# Searching crystals of space group Immm for a target bulk modulus

Which of these 11 crystals of space group Immm has a bulk modulus of 73.7 GPa, within 9.0 GPa? We find out by running PBEsol in VASP 6.6.1 on one candidate at a time.

Earlier calculations tell us the volume per atom of all the candidates. Let us write them down.

\begin{tabular}{lr}
\hline
candidate & volume per atom (Å³) \\
\hline
Y2Sc3N5 & 12.4 \\
GeSn3O8 & 11.5 \\
HfTi4N5 & 9.8 \\
HfTaB4 & 9.4 \\
MgZn3F8 & 11.5 \\
NbPd2 & 15.2 \\
Sr2PbO3 & 17.3 \\
SiGe3O8 & 9.0 \\
Ge3SnO8 & 10.1 \\
Li9BiSb2 & 17.5 \\
Na2TiO3 & 10.6 \\
\hline
\end{tabular}

Here the volume per atom helps us. For crystals of space group Immm, earlier results show that a larger volume per atom mostly means a lower bulk modulus, so we pick candidates accordingly. We try Ge3SnO8 first and find 214.3 GPa. That is too high, so we pick a crystal with a larger volume per atom: NbPd2, at 15.2 Å³, which gives 222.9 GPa. Here NbPd2 pulls us away from the target, contrary to what volume per atom suggests. So volume per atom is not all that matters, and we continue. Since we're above the target, we try Li9BiSb2, with its larger volume per atom of 17.5 Å³. It gives 32.5 GPa. We take a linear estimate through the last two results: a volume per atom of about 17.0 Å³. The best match left is Sr2PbO3, at 17.3 Å³, which gives 76.4 GPa. So this is the crystal we are looking for, and we stop after four runs.